I am searching 10 crystals of space group P-3m1 for a bulk modulus of 51 GPa, within 9 GPa, calculating one candidate at a time with RPBE in SIESTA 5.4.2.

Earlier calculations give the following mean nearest-neighbour distances for the candidates:

\begin{tabular}{lr}
\hline
candidate & mean nearest-neighbour distance (Å) \\
\hline
GaInCu2O4 & 1.96 \\
HfMoN2 & 2.24 \\
Lu2Mg9Sc & 3.24 \\
CdPb2Se3 & 3.05 \\
Lu2ScZn9 & 2.92 \\
CdPb2S3 & 2.93 \\
TiMoN2 & 2.16 \\
Ba2AgAuBi2 & 3.21 \\
ScGaCu2O4 & 1.94 \\
CdPb2Te3 & 3.23 \\
\hline
\end{tabular}

Earlier results for crystals of space group P-3m1 show that those with a larger mean nearest-neighbour distance mostly have a lower bulk modulus. I use this to choose the next candidate.

Candidate 1 is Lu2Mg9Sc. Result: 41 GPa.

That is too low, so next is a crystal with a smaller mean nearest-neighbour distance: Ba2AgAuBi2, at 3.21 Å. It gives 34 GPa.

The rule of thumb fails for Ba2AgAuBi2: the result moved away from the target. There is more to it than the mean nearest-neighbour distance. To bring the value up I chose CdPb2S3, whose mean nearest-neighbour distance of 2.93 Å is smaller. Its result is 54 GPa.

That matches 51 GPa within tolerance, so I have my crystal.